The task is to find the biaxial strain in the (10-10) plane at which the in-plane stress of Si9Ge5 (R3m) reaches -0.88 GPa, within 0.20 GPa. This is answered by calculations with Tersoff in LAMMPS 22 Jul 2025. A run may be performed at each of the settings -1, -0.5, +0.5 and +1 %, but at no other setting.

The search begins at -1 %, where the result is -1.91 GPa.

With the value too low, the choice of the next setting follows from physics: more stretching needs more tensile stress. The run at -0.5 % gives -0.93 GPa.

This result is acceptable within the tolerance, which ends the search.